**Searching crystals that contain molybdenum for a given elastic constant C44**

The workflow calculates the elastic constant C44 of 13 crystals that contain molybdenum, one at a time. It stops when a result lies within 6.00 GPa of 182.04 GPa. The calculations use r2SCAN in the unnamed code. Each candidate has a volume per atom from earlier calculations. These values are collected in the following table.

```
candidate    structure  volume per atom (Å³)
Al5RhWMo        P4/mmm                 14.80
V2Mo       cubic Laves                 14.15
MoC            WC type                 10.34
CsScMo2O8        P-3m1                 19.87
ZrMoSi2           R-3m                 17.37
HfMoN             P3m1                 13.69
MoO3         ReO3 type                 13.61
Mo2GeC           P-6m2                 12.92
NbAlMoC          P-6m2                 13.89
AlCo2Mo         P4/mmm                 11.94
Nb5WMo4         P4/mmm                 16.71
TiVMoC2            R3m                 11.12
TaWMo2           F-43m                 16.19
```

In earlier results for crystals that contain molybdenum, the volume per atom and the elastic constant C44 mostly move in opposite directions. Candidates with a larger volume per atom are therefore expected to have a lower elastic constant C44. This guides the choice. Candidate one is MoO3. It yields 68.68 GPa. The target is higher than this result. The next choice is MoC, whose volume per atom is smaller, at 10.34 Å³. It gives 265.16 GPa. From the two latest results, a linear estimate puts the target at a volume per atom of 11.72 Å³. The next candidate is AlCo2Mo, whose volume per atom is 11.94 Å³. The calculation gives 185.15 GPa. This is the crystal the search was looking for. It was found after three runs.